We ask what biaxial strain in the (001) plane brings the volume per atom of Si3N4 (Fd-3m) to 8.595 Å³, allowing a deviation of 0.020 Å³. The answer is sought through calculations with MACE-MPA-0 in MACE. The search is confined to the settings -1.5, -0.75, 0, +0.75 and +1.5 %, since these are the only ones at which a run can be made.

Starting at 0 %, one obtains 8.516 Å³.

It is known that stretching a crystal usually gives it more volume. With the current value too low, this fixes the side on which the search must continue, and the run with +0.75 % returned 8.601 Å³. With this value inside the tolerance, the search comes to an end.